Searching crystals that contain tin for a chosen mean nearest-neighbour distance

We are looking for a crystal with a mean nearest-neighbour distance of 2.659 Å, within 0.040 Å, among 9 crystals that contain tin. The mean nearest-neighbour distance of each candidate is calculated with PBEsol in SIESTA, one by one. The table below gives the mean atomic mass, which is known for all candidates:

```
candidate              mean atomic mass (u)
RbSn2AsBr2 (P-6m2)                    92.94
BaTiSnPbO6 (P4_2/mmc)                 60.71
SnO2 (P3_221)                         50.24
Sc2ZnSn (P4/mmm)                      68.50
ScAuSn (half-Heusler)                120.21
HfGeSnC (R3m)                         95.46
Ca2TiSnO6 (P4/mmm)                    34.27
SiSn (Fmmm)                           73.40
MgGaInSnN4 (Pm)                       47.95
```

Earlier results for crystals that contain tin offer a useful guide: those with a higher mean atomic mass mostly have a larger mean nearest-neighbour distance as well.

The first candidate is Sc2ZnSn, with a mean nearest-neighbour distance of 2.921 Å.

The value lies above the target. A crystal with a lower mean atomic mass should help, so MgGaInSnN4 (47.95 u) is next, giving 2.034 Å.

On a straight line through the last two results, the target falls at a mean atomic mass of about 62.43 u. So we try BaTiSnPbO6, the closest one left at 60.71 u, and get 2.151 Å.

Here the search runs out of options. The results and the rule behind the search agree that the mean atomic mass should lie between 60.71 u and 68.50 u, and no candidate we have not yet tried comes within those bounds. For comparison, Sc2ZnSn got closest, at 2.921 Å.